Which biaxial strain in the (001) plane brings the volume per atom of CaPd2As2 (I4/mmm) to a set value?

We look for the biaxial strain in the (001) plane that brings the volume per atom of CaPd2As2 (I4/mmm) to 20.23 Å³, with a tolerance of 0.03 Å³. Each run uses PBE in CP2K. Only the settings 0, +1, +2 and +3 % are available for runs.

At +2 %, the first calculation yields 20.05 Å³. So far the result is too low. We know that stretching a crystal usually gives it more volume. This tells us which side to search, and the next run uses +3 %, which gives 20.22 Å³. This lies within the tolerance, so the search stops.